Crystals that contain tantalum with a target formation energy: a computational search

We search 12 crystals that contain tantalum for a formation energy of -1.73 eV/atom, allowing a tolerance of 0.10 eV/atom. Each candidate is treated individually with VASP 6.6.1 at the PBEsol level. For each candidate, the mean nearest-neighbour distance has been determined in earlier calculations. These values are collected below.

```
candidate   structure  mean nearest-neighbour distance (Å)
TaNbCrN3         P3m1                                 2.12
Ti2TaNbSi8       C222                                 2.53
ScTa2AlO8          P1                                 1.93
Ta3Sn           Pm-3n                                 2.71
HfTa             Cmmm                                 2.91
TaWMo2P4        P-6m2                                 2.37
Zr3Ta5Si8          Pm                                 2.52
Mg2ScTa          Pmm2                                 2.90
BaTaAlPbO6      F-43m                                 2.12
Ta2Al3         I4/mmm                                 2.80
NaTaS3            R3c                                 2.41
HfTiTaN3        P-3m1                                 2.17
```

As earlier results for crystals that contain tantalum show, candidates whose mean nearest-neighbour distance is larger usually have a formation energy that is higher as well. The search is steered by this trend.

We begin with Ti2TaNbSi8, for which the formation energy comes out as -0.65 eV/atom.

With the result too high, HfTiTaN3 is selected for its smaller mean nearest-neighbour distance (2.17 Å). Its calculated value is -1.66 eV/atom.

With this result, the desired crystal has been found after two runs in total.